Finding the pressure that gives Ni11Ge2Te4 (P4mm) a chosen lattice parameter c

I want to find the pressure at which Ni11Ge2Te4 (P4mm) has a lattice parameter c of 18.99 Å, within 0.03 Å. For this I use rVV10 in the unnamed code. My calculations are limited to the following settings: 0, 2, 4 and 8 GPa.

At 0 GPa I obtain 19.20 Å. The current result is too high. I use the fact that pressure usually shortens the lattice parameters, so 4 GPa is the natural next step. It gives 18.84 Å. If the value changed linearly, the target would be reached at about 2.3 GPa. The closest available setting is 2 GPa. It gives 19.00 Å. That meets the target 18.99 Å within the tolerance, and I stop.